Search over pressure for a target density of SiC (P3m1)

At which pressure does the density of SiC (P3m1) come to 3.29 g/cm³? The tolerance is 0.01 g/cm³. Runs are done with PBEsol in VASP. Calculations can be done for 0, 2.5, 5 and 7.5 GPa and for no other settings.

Starting point: 0 GPa. Result: 3.22 g/cm³. Pressure raises the density. The value so far is too low. So 2.5 GPa is tried next. It gives 3.25 g/cm³. By a straight line through the last two results, the target lies near 5.8 GPa. 5 GPa is the closest setting available. It yields 3.29 g/cm³. This is close enough. The search is complete after three runs.

The runs described so far are collected in the table below, first to last.

```
pressure (GPa)  density (g/cm³)
0                          3.22
2.5                        3.25
5                          3.29
```